**Identifying a crystal with the target effective electron mass among crystals of four elements**

The aim is to find, among 10 crystals of four elements, a crystal whose effective electron mass is within 0.020 mₑ of 0.129 mₑ. Each candidate is calculated in turn with LDA in Quantum ESPRESSO. All crystal structures were relaxed beforehand with PBEsol.

The minimum direct gap of each candidate, known from earlier calculations, is listed below.

| candidate | structure | minimum direct gap (eV) |
|---|---|---|
| CaZn2Cd3S6 | P3m1 | 1.23 |
| YSc2Al3N6 | C2/m | 1.70 |
| ZnCd2SeS2 | P3m1 | 0.46 |
| Zr2HfPb3O9 | P3m1 | 2.98 |
| Zn6CdHgS8 | P3m1 | 0.68 |
| ScAl2InN4 | P3m1 | 1.70 |
| Al2GeSnO6 | R3 | 1.95 |
| BaSrBrN | R3m | 1.46 |
| MgZn6HgS8 | P3m1 | 0.96 |
| AlGaInN3 | P3m1 | 0.84 |

Since earlier results for crystals of four elements show that a larger minimum direct gap mostly goes with a larger effective electron mass, the choice follows this trend. We start with CaZn2Cd3S6, whose effective electron mass comes out as 0.157 mₑ. This is too high, so a crystal with a smaller minimum direct gap follows: MgZn6HgS8 (0.96 eV), which gives 0.167 mₑ. The result for MgZn6HgS8 moved away from the target, against the rule of thumb, so the minimum direct gap is not all that counts. The search continues. A smaller minimum direct gap should lower the result, so AlGaInN3 (0.84 eV) is calculated next, giving 0.140 mₑ. It is thus the crystal sought, identified after three runs.